## The share of Gd replaced by Y required for a given transverse speed of sound of GdScO3 (Pnma)

This entry determines the share of Gd replaced by Y at which GdScO3 (Pnma) attains a transverse speed of sound of 3.617 km/s, within a tolerance of 0.020 km/s. The calculations use PBEsol and were run in the unnamed code. Calculations can be performed only at the following settings: 0, 25, 50, 75 and 100 %.

The first run, at 50 %, gives 3.809 km/s. The result lies above the target. To establish which way to move, a second run is made at 75 %, yielding 3.967 km/s.

According to a straight line through the last two points, the target lies at about 20 %. Of the available settings, 25 % is nearest. It yields 3.669 km/s. The last step went in the right direction but not far enough. The next run, at 0 %, gives 3.545 km/s. For the neighbouring settings 0 % and 25 %, the results lie on either side of the target of 3.617 km/s. Neither is close enough to it. A linear estimate puts the target at about 15 %, and the closest of the available settings is 25 %, which gives 3.669 km/s.